Which of 13 crystals of space group P3m1 that contain sulfur has a maximum zone-centre phonon frequency without LO shift of 278.0 cm⁻¹, within 5.0 cm⁻¹? To answer this, we calculate the maximum zone-centre phonon frequency without LO shift with PET-OMat-S in UPET 0.3.1, one candidate at a time. We start from the mean atomic mass, which is known for all candidates. It is listed here:

\begin{tabular}{lr}
\hline
candidate & mean atomic mass (u) \\
\hline
Mn2Cd4Se3S3 & 74.38 \\
MgZn2HgS4 & 60.49 \\
Cd6TeS5 & 80.20 \\
CdHgTeS & 118.16 \\
Cd5HgSe4S2 & 95.22 \\
Zn6Te2SeS3 & 68.55 \\
Cd2HgSeS2 & 94.75 \\
Mg7CdTe2S6 & 45.63 \\
MnCdS2 & 57.87 \\
Zn6Te2Se3S & 76.37 \\
CdZnS2 & 60.48 \\
MgGeSnS3 & 51.97 \\
Hg4Te2SeS & 146.07 \\
\hline
\end{tabular}

Since earlier results for crystals of space group P3m1 that contain sulfur show that a higher mean atomic mass mostly goes with a lower maximum zone-centre phonon frequency without LO shift, we can use the mean atomic mass to guide the choice. Our first choice is MnCdS2, and its maximum zone-centre phonon frequency without LO shift turns out to be 295.7 cm⁻¹. This is too high, so a crystal with a higher mean atomic mass comes next: Mn2Cd4Se3S3, with 74.38 u. It gives 298.6 cm⁻¹. With Mn2Cd4Se3S3, the value moved away from the target rather than towards it. The mean atomic mass alone does not decide the outcome, so the search goes on. To lower the value, a candidate with a higher mean atomic mass was selected. Cd2HgSeS2, with 94.75 u, gave 268.6 cm⁻¹. That is too low, so the next candidate should have a lower mean atomic mass: Cd6TeS5, at 80.20 u. It gives 278.2 cm⁻¹. So the answer is Cd6TeS5, with a value of 278.2 cm⁻¹. The search needed four runs.